What we set out to find was the pressure that brought the mean nearest-neighbour distance of CsK2Sb (Heusler) to 3.61 Å within 0.01 Å, using PET-OMat-S+D3(BJ) calculations in UPET. Only the settings 0, 1.5, 3, 4.5 and 6 GPa are admissible for the calculations.

The first run, at 0 GPa, gave 3.71 Å.

Since pressure usually brings the atoms closer together, and our value was too high, we went to 1.5 GPa next. It came out at 3.61 Å.

This was close enough to 3.61 Å, so no further runs were needed.